For MnI2 (C2/m), I want to know at which strain along [010] under uniaxial stress the band gap equals 1.25 eV to within 0.01 eV. I run CP2K with LDA at a series of settings to find out. For this question I am limited to the settings -1.6, -0.8, 0, +0.8 and +1.6 %, and I cannot place runs between them.

At 0 % I get 1.18 eV.

That is too low, but from one run I cannot yet say which way the setting should change. A second run at −1.6 % gives 1.09 eV.

From a straight line through the two most recent points, the target should be near +1.24 %. Running at +1.6 %, the closest available setting, gives 1.25 eV.

That is close enough to the target of 1.25 eV, and the search ends here.